At what biaxial strain in the (110) plane does the mean nearest-neighbour distance of GaSb (zinc blende) come to 2.6576 Å, to within 0.0008 Å? I looked for it with MACE-MPA-0+D3(BJ), run in MACE. I can only run it at 0, +0.8, +1.6 and +2.4 %.

At 0 %, the first result is 2.6522 Å. Right now the value is too low. Since stretching a crystal usually moves its atoms apart, I moved to +1.6 %. The value there is 2.6634 Å. Drawing a straight line through the last two points puts the target near +0.77 %. The nearest setting I can use is +0.8 %. It gives 2.6577 Å. This is close enough to 2.6576 Å. The search ends after three runs.